## Finding the strain along [1-100] under uniaxial stress that gives Sr3CrN3 (P6_3/m) the wanted density

Here we search for the strain along [1-100] under uniaxial stress at which the density of Sr3CrN3 (P6_3/m) equals 4.198 g/cm³ to within 0.004 g/cm³, using PBE in VASP 6.6.1. The settings we can compute are limited to 0, +1, +2 and +3 %.

The first run, at 0 %, gives 4.254 g/cm³.

The value so far is too high. Since stretching a crystal usually lowers its density, the next setting to try is +2 %, which gave 4.198 g/cm³.

That is within the tolerance, so the search stops here.